Which biaxial strain in the (0001) plane gives Al3GaO6 (R3) the wanted density

The aim is to find the biaxial strain in the (0001) plane at which the density of Al3GaO6 (R3) comes to 4.483 g/cm³, within 0.010 g/cm³, using MACE-MPA-0 calculations in MACE. Calculations can be carried out only at the following settings: -1.5, -0.75, 0, +0.75 and +1.5 %.

Starting at 0 %, the result is 4.535 g/cm³.

At this stage the value is too high. Given that stretching a crystal usually lowers its density, +1.5 % is the setting to try next, and it gives 4.441 g/cm³.

The last two runs, joined by a straight line, put the target near +0.83 %. +0.75 % is the closest available setting and gives 4.488 g/cm³.

That result lies within the tolerance, so the search stops here after three runs.

All runs described above are listed below in the order in which they were made.

```
strain (%),density (g/cm³)
0,4.535
1.5,4.441
0.75,4.488
```